### Finding the thickness of a film with (11-20) faces that gives ZnCdO2 (P3m1) a target minimum direct gap

The task is to find the thickness of a film with (11-20) faces at which ZnCdO2 (P3m1) has a minimum direct gap of 0.9 eV, to within 0.1 eV. The calculations use PBEsol in GPAW 26.7.0. Our choice is restricted to 5.1, 6.8, 8.4 and 10.1 Å, because these are the only settings at which a run can be done.

We start at 10.1 Å and obtain 0.6 eV. The first run used a setting at one end of the range, and its value came out too low. That leaves only settings on one side, so the next run uses 8.4 Å, which gives 0.7 eV.

The direction was right, the step too short. At 6.8 Å, further on, the result is 0.9 eV. Since this lies within the tolerance, we stop here.

Here are the runs from this section once more, in the order in which they were done.

```
thickness (Å)  minimum direct gap (eV)
10.1                               0.6
8.4                                0.7
6.8                                0.9
```